A survey of crystals of space group P6_3/mmc in pursuit of a target maximum zone-centre phonon frequency without LO shift

The task is to find, among 10 crystals of space group P6_3/mmc, one whose maximum zone-centre phonon frequency without LO shift equals 208 cm⁻¹ to within 20 cm⁻¹. Candidates are calculated one after another with PBEsol, using the unnamed plane-wave code.

Each candidate's volume per atom is known from earlier work of this kind and is shown in the following table.

```
candidate	volume per atom (Å³)
Al3Rh	15.12
Zn3Pt2	16.76
AlCuSe2	21.65
Nb2AsC	14.03
LiAuGe	16.27
CdAgN	15.21
YCuO2	15.05
V4SiC3	9.90
SrSnSe3	27.26
SrSnTe3	32.79
```

In crystals of space group P6_3/mmc, as earlier calculations show, a larger volume per atom mostly coincides with a lower maximum zone-centre phonon frequency without LO shift. The search takes this tendency as its guide. The search starts with Al3Rh, which gives 387 cm⁻¹. With the value above the target, Zn3Pt2 is chosen for its larger volume per atom of 16.76 Å³. Its result is 199 cm⁻¹. Zn3Pt2, with 199 cm⁻¹, is the crystal sought, found after two runs.